This section concerns the biaxial strain in the (100) plane needed for the mean nearest-neighbour distance of Ta2Si (I4/mcm) to reach 2.6232 Å, within a tolerance of 0.0030 Å. I ran PET-OMat-S calculations in UPET at successive settings. Calculations can be carried out only at the following settings: -1.5, 0, +1.5 and +3 %.

My first run used 0 % and gave a value of 2.6100 Å. The value obtained so far was too low. Since stretching a crystal usually moves its atoms apart, I chose +1.5 % as the next setting, which gave 2.6252 Å.

This is close enough to 2.6232 Å to fall within the tolerance, so no further runs were needed. Interpolating between the runs, exactly 2.6232 Å would be reached at about +1.30 %.